# A target density among crystals that contain palladium

The question here is which of 10 crystals that contain palladium has a density of 14.214 g/cm³, within 0.200 g/cm³. The density is calculated for one candidate at a time with PBEsol in VASP 6.6.1.

Already known for every candidate, the mean atomic mass is given in the following table.

```
candidate,mean atomic mass (u)
PdGe2 (fluorite),84
Sc2Pd2Pb (P4/mbm),102
PdIr3Si3Ge (Pm),105
Pd2Pt2SiGe3 (Pm),106
CaPdO2 (P4/mmm),45
PdAs2 (C2/c),85
PdIrGe (P6_3/mmc),124
AlFePdRh (Pmmm),73
ZnPd3 (Cmmm),96
Mn2FeNi4Pd (P-4m2),63
```

Earlier results for crystals that contain palladium indicate that a higher mean atomic mass mostly goes with a higher density, and the workflow uses this to choose among the candidates.

Beginning with PdIr3Si3Ge, the workflow obtains a density of 11.978 g/cm³.

This is too low, so the next candidate should have a higher mean atomic mass. The choice is PdIrGe, whose mean atomic mass is 124 u, and it gives 14.341 g/cm³.

Since the result lies within the tolerance around the target of 14.214 g/cm³, this crystal is the one sought, and the search is complete.